Among 12 crystals that contain arsenic, one is sought whose density equals 5.2 g/cm³ within 0.2 g/cm³. The candidates are calculated one after the other with PBEsol in GPAW 26.7.0.

The table below lists the mean atomic mass of each candidate, which is already known.

\begin{tabular}{lrr}
\hline
candidate & structure & mean atomic mass (u) \\
\hline
NaAs & P4/mmm & 48.96 \\
B3AsN2 & I-4m2 & 22.56 \\
Cd2AsI & P-6m2 & 106.66 \\
Al8AsP7 & Pmm2 & 31.72 \\
Al2InAs3 & I-4m2 & 65.59 \\
Y4Bi3As & Pm-3m & 132.19 \\
Y2Pt2SbAs & R3m & 127.44 \\
MnCd3As2I2 & P3m1 & 99.48 \\
CuAsSe2 & R3m & 74.10 \\
In4B2Sb3As3 & C2 & 89.25 \\
Al5As3P2 & Cm & 42.16 \\
AlCdAsSe & R3m & 73.32 \\
\hline
\end{tabular}

Earlier results for crystals that contain arsenic show that those with a higher mean atomic mass mostly have a higher density. This guides the choice of candidates.

The search begins with Al2InAs3. Its density is calculated to be 4.4 g/cm³.

Since the value is too low, a candidate with a higher mean atomic mass is chosen, namely AlCdAsSe (73.32 u). The calculation gives 4.8 g/cm³.

A straight line through the last two results puts the target at a mean atomic mass of about 81.05 u. Of the crystals left, CuAsSe2 comes nearest, with 74.10 u. It gives 5.3 g/cm³.

As this agrees with the target value of 5.2 g/cm³ within the tolerance, this crystal is the one sought.